One candidate at a time, the net spin moment per atom is calculated with PBEsol in VASP until one of 12 crystals of space group Imm2 gives 0.76 μB within 0.03 μB. Earlier calculations give the following mean nearest-neighbour distance for the candidates.

| candidate | mean nearest-neighbour distance (Å) |
|---|---|
| CoNiPt | 2.532 |
| SrEuSiGe3 | 2.662 |
| CuRhF8 | 1.820 |
| NiCuRh | 2.538 |
| Nb2CrCN2 | 2.104 |
| HfTi2WO8 | 1.975 |
| Ti2Cr2CuAgS8 | 2.318 |
| V2SiSnO8 | 1.842 |
| CoCu3 | 2.434 |
| Zn2CoO3 | 1.952 |
| FeCoTe2 | 2.527 |
| Co2CuRu | 2.503 |

For crystals of space group Imm2, mean nearest-neighbour distance and net spin moment per atom have mostly risen together in earlier results: a larger mean nearest-neighbour distance, a larger net spin moment per atom. Candidates are picked accordingly. Starting with V2SiSnO8, the net spin moment per atom comes out as 0.17 μB. Since the value is below the target, Ti2Cr2CuAgS8 follows, with its larger mean nearest-neighbour distance of 2.318 Å. It gives 0.42 μB. A larger mean nearest-neighbour distance should raise the result. Candidate SrEuSiGe3 (2.662 Å) gives 1.13 μB. Linear estimate from the last two results: mean nearest-neighbour distance about 2.483 Å. Closest remaining candidate Co2CuRu (2.503 Å) gives 0.75 μB. This crystal is the one sought. Search complete.